We next determine the share of Se replaced by S that gives TiPtTeSe3 (single layer) a lattice parameter b of 5.9901 Å, within 0.0060 Å, through a series of PBEsol calculations in VASP. Runs are available at 0, 33.3, 66.7 and 100 % and at no other settings.

Beginning at 0 %, we find 6.0262 Å. Because the first run was already at a limit of the range and came out too high, the remaining choices all fall on one side. 33.3 % was next in line and produced 5.9893 Å. This is within the tolerance of the target value, so the search ends here after two runs. By interpolation between the runs, the setting for exactly 5.9901 Å is about 32.6 %.